This entry searches 12 gold-doped crystals for a substitution energy of 4.774 eV within 0.200 eV, calculating one candidate at a time by PBEsol in VASP. From earlier calculations, the candidates have the distances to the site's neighbours shown here.

```
candidate,crystal structure,defect,mean distance to neighbours (Å)
CoNi3Si8,Cmmm,"Au-doped, cell of 24 atoms",2.491
Al4CuRh,I422,"Au-doped, cell of 24 atoms",2.626
Al6Co,I4/mmm,"Au-doped, cell of 35 atoms",2.606
Al4CoNi3,P4/mmm,"Au-doped, cell of 32 atoms",2.587
LaZnAgAs2,P3m1,"Au-doped, cell of 30 atoms",2.613
PdTe,NiAs type,"Au-doped, cell of 32 atoms",2.847
Mg5ZnO6,Cmmm,"Au-doped, cell of 48 atoms",2.276
AlRu,P4/mmm,"Au-doped, +3% biaxial strain in the (001) plane, cell of 32 atoms",2.823
NiCuSi,half-Heusler,"Au-doped, cell of 24 atoms",2.423
Ag,hcp,"Au-doped, cell of 36 atoms",2.872
Ta,bcc,"Au-doped, cell of 32 atoms",2.867
NiPtIr2Si4,Pm,"Au-doped, cell of 32 atoms",2.630
```

I choose candidates with the help of earlier results for gold-doped crystals: in these, the distance to the site's neighbours and the substitution energy mostly move in opposite directions, so a larger distance to the site's neighbours points to a lower substitution energy. Au-doped AlRu comes first and gives −0.404 eV. To bring the value up I take Au-doped NiCuSi, whose distance to the site's neighbours of 2.423 Å is smaller. It yields 0.340 eV. Too low. I therefore pick Au-doped Mg5ZnO6, whose distance to the site's neighbours is smaller at 2.276 Å, and obtain 7.827 eV. After three runs, I have not found a suitable crystal. The results and the search rule place the distance to the site's neighbours of the wanted crystal between 2.276 Å and 2.423 Å, and no candidate left untried lies in that interval. The nearest value I obtained was 7.827 eV, for Au-doped Mg5ZnO6.